Using SevenNet-l3i5 in SevenNet 0.13.0, I searched for the pressure at which the lattice parameter a of NiPt3Si3Ge (Pm) equals 5.474 Å, within a tolerance of 0.004 Å. Only the settings 0, 4, 8 and 16 GPa can be run, and no values in between.

The calculation at 0 GPa, the first of the series, gave 5.490 Å. It is known that pressure usually shortens the lattice parameters. As the value was too high, the next run used 4 GPa, and the result was 5.476 Å. As this is within the tolerance, no further runs were needed. The search took two runs in total.